# Search over strain along [010] under uniaxial stress for a target mean nearest-neighbour distance of Mg3ZnCd2Se3S3 (Cm)

Calculations with PBE, performed in SIESTA 5.4.2, were used to establish at which strain along [010] under uniaxial stress the mean nearest-neighbour distance of Mg3ZnCd2Se3S3 (Cm) came to 2.498 Å within a tolerance of 0.001 Å. No settings other than -3, -1.5, 0, +1.5 and +3 % could be used for the runs.

The initial setting was 0 %, for which 2.504 Å was obtained.

The current value was too high, and because stretching a crystal usually moves its atoms apart, the search turned to the side this implied. At −1.5 % the result was 2.500 Å.

Continuing in the same direction, the next calculation was carried out at −3 % and gave 2.495 Å.

The search ended without a setting inside the tolerance. Results at the adjacent settings −3 % and −1.5 % bracketed the target of 2.498 Å, with −1.5 % the closer at 2.500 Å. Interpolating linearly, the target would have been reached at roughly −2.1 %.